**Tuning the mean nearest-neighbour distance of Al5Sb2As2P (Cm) through the strain along [001] under uniaxial stress**

This search looks for the strain along [001] under uniaxial stress at which the mean nearest-neighbour distance of Al5Sb2As2P (Cm) equals 2.4852 Å, with a tolerance of 0.0010 Å. The calculations are done with PBE in VASP. Calculations are available only at -2.4, -1.2, 0, +1.2 and +2.4 %.

The first run, at 0 %, gives 2.4912 Å. So far the result is too high. It is known that stretching a crystal usually moves its atoms apart. The search therefore moves to −2.4 %, which gives 2.4777 Å. The last two runs, joined by a straight line, meet the target near −1.1 %. Of the available settings, −1.2 % is closest. It gives 2.4846 Å. With the target at 2.4852 Å, the result falls within the tolerance. The search therefore stops.